We calculate the density of states near the Fermi level of 9 films that contain cobalt with PBEsol in VASP, one candidate at a time, until one comes within 0.02 states/eV per atom of 1.11 states/eV per atom. Here is the mean nearest-neighbour distance for each candidate, as found in earlier calculations.

```
candidate,crystal structure,film,mean nearest-neighbour distance (Å)
Co3Pt(111),Cu3Au type,8.3 Å,2.456
Al3CoNi2(100),Cmmm,6.1 Å,2.421
CoAgIr(100),Imm2,4.0 Å,2.484
InCo2Sb(100),P2_1,9.9 Å,2.502
Co3Pt2Si4(110),–,"11 Å, Pt at the surface",2.274
Co3Ir2(0001),–,"10 Å, Ir at the surface",2.437
BeCo(110),CsCl type,7.3 Å,2.208
Al2CoCu2(0001),–,"10 Å, Co at the surface",2.360
CoCu(100),C2/m,10.1 Å,2.395
```

In earlier results for films that contain cobalt, the density of states near the Fermi level was mostly higher where the mean nearest-neighbour distance was larger. We use that to pick the next candidate.

First up is BeCo(110). The calculation gives a density of states near the Fermi level of 1.02 states/eV per atom.

That is too low, so we move to a crystal with a larger mean nearest-neighbour distance: Co3Pt2Si4(110), at 2.274 Å. It gives 0.64 states/eV per atom.

With Co3Pt2Si4(110), the result moved away from the target. The mean nearest-neighbour distance is a useful guide here, but not a complete one. Since we fell short, the next choice is Co3Ir2(0001), with a larger mean nearest-neighbour distance of 2.437 Å. Its result is 1.12 states/eV per atom.

The result lies within the tolerance, which makes this crystal the answer.